Among 9 crystals of three elements, the one with a band gap of 1.650 eV, within 0.060 eV, is sought. Candidates are calculated one after another with PBE0@PBE, using GPAW. These calculations used structures relaxed in advance with PBE+D3(BJ). The mean atomic mass of each candidate is already known and is listed below.

| candidate | structure | mean atomic mass (u) |
|---|---|---|
| MgSnO2 | P2_1/m | 43.75 |
| ZrHfSe4 | P-3m1 | 97.60 |
| SnPbO2 | P4/nmm | 89.48 |
| SnPbI6 | R3 | 135.91 |
| YTeCl | P6_3mc | 83.99 |
| ZnSnO2 | P4mm | 54.02 |
| Al4Se3S3 | P2/m | 44.10 |
| WMoSe4 | C2/m | 99.28 |
| Bi3SbS6 | R-3m | 94.11 |

Earlier results for crystals of three elements show that a higher mean atomic mass mostly goes with a smaller band gap. This tendency guided the choice of candidates.

The first calculation, for ZrHfSe4, yields a band gap of 1.585 eV. Since the result is too low, Bi3SbS6 is chosen next for its lower mean atomic mass of 94.11 u. Its calculated value is 1.380 eV. Bi3SbS6 does not follow the rule of thumb, as its result lies further from the target. Factors other than the mean atomic mass thus contribute. The search proceeds. To raise the result, a candidate with a lower mean atomic mass is selected: YTeCl (83.99 u), giving 2.960 eV. A straight line through the last two results puts the target at a mean atomic mass of about 92.38 u. Of the remaining candidates, SnPbO2 comes nearest, with 89.48 u, and gives 1.667 eV. Its value lies within the tolerance, and it is thus the crystal sought.